Search among crystals of three elements for a target band gap

Which of 8 crystals of three elements has a band gap of 0.6 eV, within 0.1 eV? The band gap is calculated with WC in SIESTA 5.4.2, one candidate at a time.

For each candidate, the mean atomic mass is known in advance. The table lists it.

```
candidate  structure  mean atomic mass (u)
FePtB2        Pmc2_1                    68
CoNiRu2         P2/m                    80
Hf2VC3        I4/mmm                    74
Ca3AsN         Pm-3m                    42
YAlO3           R-3c                    33
Li7AgO4         P2/m                    18
MnFePd2        I-4m2                    81
RbBiTe2     P6_3/mmc                   137
```

The search is guided by earlier results for crystals of three elements, in which a higher mean atomic mass mostly came with a smaller band gap. The first candidate is Li7AgO4. Its band gap comes out as 2.0 eV. This is too high, so the next candidate has a higher mean atomic mass: Ca3AsN, with 42 u. It gives 0.7 eV. The crystal meets the criterion, so no further candidate is needed. Total: two runs.